Finding the biaxial strain in the (0001) plane at which GaInTeSe (R3m) reaches the wanted in-plane stress

At what biaxial strain in the (0001) plane does GaInTeSe (R3m) reach an in-plane stress of 0.9 GPa, to within 0.2 GPa? I run PBE+D3(BJ) calculations in VASP 6.6.1 to answer that. The available runs cover -2.4, -1.2, +1.2 and +2.4 %, with nothing in between.

I start at -2.4 % and get -2.1 GPa.

At this point the result is too low, and more stretching needs more tensile stress. That points to +1.2 %, and the run there gives 0.9 GPa.

That result is close enough to 0.9 GPa, and the search ends after two runs.